We want a Debye temperature of 677 K for LuB2 (P6/mmm), within 20 K. The setting to change is the share of Lu replaced by Zr. All runs are PBEsol calculations in VASP. We can only run the calculation at 0, 33.3, 66.7 and 100 %. No other settings are available.

We start at 100 %. The result is 942 K. We started at an extreme setting. The value there is too high. This leaves settings on one side only. Next comes 33.3 %, with a result of 721 K. The step helped, but too little. A run further on, at 0 %, gives 632 K. So none of the available settings works. The results for the neighbours 0 % and 33.3 % enclose 677 K, yet both lie outside the tolerance. The nearer one is 33.3 %, with 721 K. A straight line through both results reaches 677 K near 17 %.